### The strain along [100] under uniaxial stress at which Cs6Cr2O5 (Cm) reaches a target volume per atom

We want to find the strain along [100] under uniaxial stress at which the volume per atom of Cs6Cr2O5 (Cm) reaches 27.104 Å³, within 0.020 Å³. To answer this, we run calculations with PBE in VASP. The calculations are possible at -0.5, 0, +0.5 and +1 % and at no other setting.

At +0.5 %, our first run yields 27.181 Å³. The current value is too high, and stretching a crystal usually gives it more volume. The next setting is therefore -0.5 %. It returns 27.059 Å³. A straight line through the last two runs reaches the target at about -0.13 %. The nearest available setting is 0 %, which gives 27.153 Å³. The search ends here without a setting that works. Between -0.5 % and 0 % the result crosses 27.104 Å³, but both values fall outside the tolerance. Of the two, -0.5 % comes closest with 27.059 Å³. A straight line between them hits the target at roughly -0.26 %.